Problem: find one of 13 crystals of three elements with a shear modulus of 83 GPa, allowing 6 GPa. Calculations use PBE in GPAW, one candidate at a time.

Earlier calculations give the following values of volume per atom for the candidates.

\begin{tabular}{lrr}
\hline
candidate & structure & volume per atom (Å³) \\
\hline
Al5AuS8 & F-43m & 18.85 \\
Ag3I2Br & P-3m1 & 27.86 \\
TiSi3C4 & P3m1 & 11.21 \\
Ta3NbC4 & P4/mmm & 11.22 \\
MoSiC2 & P6\_3mc & 11.74 \\
Tl2SnF6 & P-3m1 & 18.23 \\
LiBeP & P4/nmm & 13.10 \\
Mg4SiGe & P4/mmm & 21.73 \\
Rb4Br3Cl & Pm-3m & 41.85 \\
HfPtSi & half-Heusler & 18.99 \\
CdPbTe2 & R-3m & 31.68 \\
Sr3CaS4 & Pm-3m & 26.82 \\
ZrTiN2 & P4/mmm & 10.97 \\
\hline
\end{tabular}

For crystals of three elements, earlier results indicate that the shear modulus is mostly lower where the volume per atom is larger. The choice of candidates follows this trend.

The first run concerns ZrTiN2 and gives 166 GPa. The result exceeds the target. We therefore choose Mg4SiGe, whose volume per atom is larger (21.73 Å³), and obtain 42 GPa. A straight line through the last two results puts the target at a volume per atom of about 18.17 Å³. Of the remaining candidates, Tl2SnF6 comes nearest (18.23 Å³). It gives 7 GPa. The rule of thumb fails for Tl2SnF6: its result is further from the target. The volume per atom does not account for everything, so the search goes on. Since the value is too low, TiSi3C4 is tried next, having a smaller volume per atom of 11.21 Å³. It yields 97 GPa. A linear estimate based on the last two runs points to a volume per atom of about 12.30 Å³. MoSiC2, at 11.74 Å³, is the nearest remaining choice and gives 85 GPa. Since this agrees with the target 83 GPa, the crystal sought has been found.